In this exercise we look for the pressure at which CaF2 (fluorite) has an elastic constant C12 of 74.8 GPa, within 3.0 GPa. The calculations are done with PET-OMAD-S in UPET. Runs are available only at 0, 4, 8 and 16 GPa, and no intermediate settings may be used.

At 16 GPa, the starting point, the result is 111.4 GPa. The value from the first run, made at an extreme setting, is too high. Because no setting lies further out on that side, the search must turn toward the others, and the next run, with 8 GPa, gives 72.8 GPa. That is close enough to 74.8 GPa to meet the tolerance, and the search is therefore finished. By interpolation between the runs, the exact target of 74.8 GPa corresponds to about 8.41 GPa.